The question is which biaxial strain in the (001) plane gives Fe5Ni4Pt3 (Pm) a density of 13.34 g/cm³, within a tolerance of 0.03 g/cm³. Each step is a calculation with EAM, carried out in LAMMPS. Runs are available at -2.4, -1.2, 0, +1.2 and +2.4 % and at no other settings.

A first calculation at 0 % yields 13.03 g/cm³.

So far the result is too low. Physics offers a guide here: stretching a crystal usually lowers its density. Following that hint, the next run uses -2.4 % and yields 13.34 g/cm³. That is within the tolerance, so the search ends there, after two runs.